There are 11 crystals that contain hafnium to choose from, and the aim is a mean nearest-neighbour distance of 2.443 Å, within 0.010 Å. Each candidate's mean nearest-neighbour distance is computed separately at the MACE-MPA-0 level in MACE 0.3.16. The mean atomic mass is already known for every candidate and is listed in the following table.

| candidate | mean atomic mass (u) |
|---|---|
| ZrHf3N4 (Cmmm) | 85 |
| Ba3Zr2HfO9 (P-3m1) | 61 |
| Sr2HfSnO6 (P4/mcc) | 57 |
| Hf5GeN8 (Pm) | 77 |
| ZrHf3O8 (P2/m) | 63 |
| Sr2HfRuO6 (P4/mmm) | 55 |
| HfTaSiC (P4/mmm) | 100 |
| Hf2Ti3O10 (C2/m) | 44 |
| Zr2Hf2C3N (R3m) | 74 |
| ZrHfSnPb3O9 (Cm) | 77 |
| ZrHfNi2Sn2 (R3m) | 104 |

The choice is guided by earlier results for crystals that contain hafnium, in which the mean nearest-neighbour distance is mostly larger where the mean atomic mass is higher. Starting with Sr2HfSnO6, one obtains a mean nearest-neighbour distance of 2.191 Å. Being too low, the result points towards a higher mean atomic mass. The choice falls on ZrHf3N4 (85 u), which gives 2.254 Å. The next candidate, ZrHfNi2Sn2, has a higher mean atomic mass, namely 104 u, since the last result was too low. Its value is 2.642 Å. A straight line through the last two results puts the target at a mean atomic mass of about 94 u. Of the remaining candidates, HfTaSiC comes nearest (100 u), and it gives 2.436 Å. This is the crystal that was sought, and the search ends after four runs.